Using VASP 6.6.1 and PBEsol, we sought the strain along [0001] under uniaxial stress at which the birefringence of AlBN2 (R3m) comes to 0.0029, with a tolerance of 0.0010. The calculations are limited to -0.5, 0, +0.5 and +1 %.

Starting at 0 %, we obtain -0.0138.

This falls short of the target, but a single run cannot show the direction. At −0.5 %, the second run yields -0.0222.

From a straight line through the last two runs, the estimate is +0.99 %. The run at +1 %, nearest to it, gives 0.0034.

That matches 0.0029 within tolerance, so the search stops here, after three runs.